Which of 9 crystals of space group Fm-3m that contain iron has a longitudinal speed of sound of 4.6 km/s, within 0.1 km/s, is determined by calculating the longitudinal speed of sound for one candidate at a time with PBEsol in VASP 6.6.1.

The table below lists the mean nearest-neighbour distance of each candidate, taken from earlier calculations.

```
candidate  mean nearest-neighbour distance (Å)
Ba2FeTeO6                                 2.21
FeW3                                      2.67
Ta3Fe                                     2.73
Fe3W                                      2.50
Fe3Ni                                     2.43
Sr2LuFeO6                                 2.06
Zn2FeH6                                   1.68
Ba2NbFeO6                                 2.17
Sr2HfFeO6                                 2.06
```

Earlier results for crystals of space group Fm-3m that contain iron show that those with a larger mean nearest-neighbour distance mostly have a lower longitudinal speed of sound. For crystals of space group Fm-3m that contain iron, this is used to guide the choice. For Sr2HfFeO6, the first candidate, a longitudinal speed of sound of 6.9 km/s is obtained. A larger mean nearest-neighbour distance is sought because the last value is too high. The candidate Ta3Fe (2.73 Å) is taken and gives 4.5 km/s. The crystal sought is thereby found, and no further candidates are examined.